### Mean nearest-neighbour distance of Sr2TiSnO6 (Fm-3m) as a function of pressure

For Sr2TiSnO6 (Fm-3m), the pressure is varied until the mean nearest-neighbour distance is within 0.003 Å of 2.111 Å. All runs use PET-OMat-S in UPET. Calculations are available only at 0, 5, 10 and 15 GPa.

The first run, at 5 GPa, gives 2.131 Å. The current value is too high. Since pressure usually brings the atoms closer together, the next setting is 15 GPa, which gives 2.096 Å. The last two runs, joined by a straight line, give an estimate of 10.7 GPa. At 10 GPa, the nearest setting available, the result is 2.113 Å. The result matches 2.111 Å within the tolerance. The search ends after three runs.

The runs described above are listed below in the order in which they were made.

\begin{tabular}{lr}
\hline
pressure (GPa) & mean nearest-neighbour distance (Å) \\
\hline
5 & 2.131 \\
15 & 2.096 \\
10 & 2.113 \\
\hline
\end{tabular}